At which biaxial strain in the (0001) plane does the density of Fe4Si3Ge (R3) reach 7.14 g/cm³, within 0.02 g/cm³? Calculations with MACE-MPA-0 in MACE 0.3.16 answer this. The data set covers -2, -1, 0, +1 and +2 % and no other settings.

The search begins at 0 %, with a result of 7.03 g/cm³.

So far the result is too low. We know that stretching a crystal usually lowers its density. This points to -1 %, which gives 7.13 g/cm³.

This is close enough to 7.14 g/cm³. The search is complete.